The question for Ni3Sn2Bi2 (Cm) is this: at which pressure does its density come to 11.00 g/cm³, within 0.04 g/cm³? Calculations with PBEsol in VASP 6.6.1 will tell us. In answering this, we are restricted to the settings at which a run can be made, namely 0, 3, 6 and 9 GPa.

Our first run is made at 0 GPa and returns 10.41 g/cm³. So far the result is too low. Physics tells us that pressure raises the density, and following that hint we move to 6 GPa, where the value comes out at 10.97 g/cm³. The result therefore lies close enough to the target of 11.00 g/cm³, and we stop after two runs.